Finding the share of As replaced by Sb that gives GaAlAs2 (P-4m2) the wanted lattice parameter c

At which share of As replaced by Sb does the lattice parameter c of GaAlAs2 (P-4m2) come to 5.9011 Å, within 0.0200 Å? Calculations with PET-MAD-S 1.6 in UPET answer this. The available settings are limited to 0, 25, 50, 75 and 100 %, and no runs are possible between or beyond them.

We start at 0 %, which gives 5.6686 Å.
The starting setting sat at the edge of what is available, and the value it produced is too low. That leaves only settings on one side. Running 25 % next gives 5.7851 Å.
A straight line through the last two runs reaches the target at about 50 %. The nearest available setting is 50 %, which gives 5.8891 Å.
This meets the tolerance, and no further runs are needed.